Among 10 crystals of space group Fm-3m, I looked for one with an effective electron mass of 0.80 mₑ to within 0.02 mₑ. The calculations were done with GLLB-SC in GPAW, one candidate at a time. These values were computed on structures that had already been relaxed with r2SCAN. From earlier calculations, the minimum direct gap of each candidate is already known. Here they are:

| candidate | minimum direct gap (eV) |
|---|---|
| Cs2KInI6 | 2.71 |
| Cs2AgSbCl6 | 3.37 |
| K3InF6 | 10.23 |
| Cs2PtI6 | 1.16 |
| K2PtBr6 | 2.07 |
| K2SeBr6 | 3.25 |
| Cs2GeF6 | 11.16 |
| Li3InF6 | 9.67 |
| Na3InF6 | 9.85 |
| Sr2YSbO6 | 6.92 |

What helps here is that, for crystals of space group Fm-3m, earlier results show a larger minimum direct gap mostly going with a larger effective electron mass. I picked candidates on that basis.

The first calculation, for Cs2KInI6, gave 0.41 mₑ.

The result lies below the target. The next candidate was Li3InF6, with a larger minimum direct gap of 9.67 eV, and it gave 0.85 mₑ.

Since the result is above the target, I moved to a smaller minimum direct gap and took Sr2YSbO6 (6.92 eV), which gave 0.43 mₑ.

The short version is that the search found nothing. Its guiding rule and the values we have so far point to a minimum direct gap between 6.92 eV and 9.67 eV for the crystal we are after. Among the candidates still untried, none has a value in that interval. Of everything we computed, Li3InF6 was nearest, at 0.85 mₑ.